Calculations with PBE in VASP determine at which strain along [11-20] under uniaxial stress the mean nearest-neighbour distance of Al3Sb2As (P3m1) comes to 2.5913 Å within 0.0002 Å. The available settings are limited to -3, -1.5, 0, +1.5 and +3 %.

The first run, at -1.5 %, gives 2.5816 Å. The current value is too low. Since stretching a crystal usually moves its atoms apart, the next run uses 0 % and gives 2.5900 Å. The value moves toward the target but does not reach it. We go further, to +1.5 %, and obtain 2.5907 Å. The last two runs define a straight line that meets the target at about +2.8 %. We therefore calculate at +3 %, the nearest option, which gives 2.5913 Å. This lies within the tolerance of the target, and the search ends here.